Using VASP with PBE+D3(BJ), we search for the biaxial strain in the (0001) plane giving WMoSe4 (P-6m2) a density of 8.230 g/cm³, within 0.030 g/cm³. The available settings are -1.2, 0, +1.2 and +2.4 %, and runs are limited to these.

At 0 %, the first result is 8.324 g/cm³. The value so far is too high. Since stretching a crystal usually lowers its density, the next run uses +2.4 %, which gives 8.012 g/cm³.

Linearly, the last two runs point to about +0.7 %. Running at +1.2 %, the nearest available, yields 8.166 g/cm³. No setting reaches the target. 0 % and +1.2 % are neighbours, and 8.230 g/cm³ lies between their results, yet neither falls within the tolerance. The closest is +1.2 %, with 8.166 g/cm³, and a straight line between the two results meets the target at about +0.7 %.